### Which of the crystals of space group P-6m2 has the mean nearest-neighbour distance we want?

In this exercise I search 13 crystals of space group P-6m2 for a mean nearest-neighbour distance of 2.3752 Å, within 0.0300 Å, calculating one candidate at a time with PBE in CP2K 2026.2.

The mean atomic mass of each candidate is already known and listed below.

| candidate | mean atomic mass (u) |
|---|---|
| ZnAl2PbO6 | 42.3 |
| PtIr | 193.7 |
| La2Sc2Si3 | 64.6 |
| Cs4SnPBr3 | 102.3 |
| Sc2GaInO6 | 37.0 |
| TaNb2MoP4 | 73.3 |
| SrCdP | 77.0 |
| CuPd2Sn | 98.8 |
| SrAlGe | 62.4 |
| TiCo6Si5Ge | 47.3 |
| GaInBi2Se6 | 107.6 |
| Al3Ir | 68.3 |
| Zr4ZnGeC2 | 65.9 |

I choose the candidates using a trend from earlier results: among crystals of space group P-6m2, the mean nearest-neighbour distance is mostly larger where the mean atomic mass is higher.

I begin the search with TaNb2MoP4 and obtain 2.5191 Å.

The result is above the target. I therefore choose SrAlGe, with a lower mean atomic mass of 62.4 u, and get 2.8303 Å.

The result for SrAlGe moved away from the target, against the rule of thumb, so mean atomic mass is not all that counts. I continue the search. I need a lower value, so I go to a crystal with a lower mean atomic mass. For Sc2GaInO6, with 37.0 u, I get 2.0611 Å.

A straight line through the last two results puts the target at a mean atomic mass of about 47.4 u. Of the candidates left, TiCo6Si5Ge comes nearest (47.3 u), and it gives 2.3676 Å.

So this crystal is the one I wanted, and I stop here.